# Which of the crystals of space group C2 had the wanted shear modulus

The goal was to find, among 10 crystals of space group C2, a crystal with a shear modulus of 23.9 GPa, give or take 3.0 GPa. Candidates were calculated one by one with PET-OMAD-S in UPET 0.3.1. The table below shows the volume per atom for every candidate, taken from earlier calculations.

<table>
<tr><th>candidate</th><th>volume per atom (Å³)</th></tr>
<tr><td>Si2GeO6</td><td>13.10</td></tr>
<tr><td>Al2Ga4As3P3</td><td>21.45</td></tr>
<tr><td>Ga3In5Te8</td><td>29.41</td></tr>
<tr><td>TiVSi3Ge</td><td>13.55</td></tr>
<tr><td>ScInCu2W4O16</td><td>11.39</td></tr>
<tr><td>TiNbSi3Ge</td><td>14.50</td></tr>
<tr><td>TiTaSi3Ge</td><td>14.48</td></tr>
<tr><td>Zn4SiSn3P8</td><td>21.36</td></tr>
<tr><td>Ta4As3P</td><td>16.67</td></tr>
<tr><td>Ta2Nb2AsP3</td><td>15.93</td></tr>
</table>

Earlier results for crystals of space group C2 showed that those with a larger volume per atom mostly had a lower shear modulus, and this guided the choice.

Ta4As3P was calculated first. Its shear modulus came to 94.9 GPa.

With the result too high, the next pick was Al2Ga4As3P3, whose volume per atom was larger at 21.45 Å³. It gave 40.1 GPa.

The value was too high, pointing to a larger volume per atom. The next candidate, Ga3In5Te8 with 29.41 Å³, gave 15.2 GPa.

Here the trail went cold. The wanted crystal, going by the results and the rule that had shaped the search, needed a volume per atom between 21.45 Å³ and 29.41 Å³. Every candidate still waiting to be tried fell outside those bounds. Of all the crystals computed, Ga3In5Te8's value of 15.2 GPa had been the closest.